Using PBEsol in VASP 6.6.1, we calculate the longitudinal speed of sound of 12 crystals of four elements one by one until a value of 7.0 km/s, within 0.2 km/s, is found. Earlier calculations give the volume per atom for every candidate, as listed in the following table.

| candidate | volume per atom (Å³) |
|---|---|
| HfSiGe4N8 (R3m) | 10.261 |
| ZrHf2SnO8 (Pmmm) | 12.425 |
| AlIn5As3P3 (P3m1) | 25.869 |
| SiGe2SnO8 (P-1) | 9.663 |
| MgZn3Cd2S6 (P31m) | 21.541 |
| BaSrNb2O6 (Fm-3m) | 13.242 |
| Sc2AlInN4 (R3m) | 10.833 |
| AlGaIn2P4 (P3m1) | 22.749 |
| Zn2Hg2TeS3 (P3m1) | 24.243 |
| In2Ag2TeSe3 (C2) | 28.657 |
| Ga4As2BrCl (Pm) | 27.032 |
| BaW2PbO8 (I-4) | 15.738 |

For crystals of four elements, earlier results indicate that the longitudinal speed of sound is mostly lower where the volume per atom is larger. This trend guides the search.

1. We start with AlGaIn2P4, which gives 5.5 km/s.
2. Being below the target, the result calls for a smaller volume per atom. The next candidate, BaW2PbO8 at 15.738 Å³, gives 3.7 km/s.
3. The result for BaW2PbO8 moved away from the target, against the rule of thumb, so the volume per atom is not the only factor. The search continues. To raise the result, we select SiGe2SnO8, with a smaller volume per atom of 9.663 Å³. Its value is 8.2 km/s.
4. Linear estimation from the last two results points to a volume per atom of about 11.283 Å³. We take Sc2AlInN4, whose volume per atom of 10.833 Å³ is the closest available, and obtain 8.4 km/s.
5. Contrary to the rule of thumb, Sc2AlInN4 moved the result away from the target. The volume per atom thus does not determine the outcome alone, and the search goes on. To lower the result, we select BaSrNb2O6, with a larger volume per atom of 13.242 Å³. Its value is 7.0 km/s.

With a result matching 7.0 km/s, this crystal is the one sought, identified after five runs.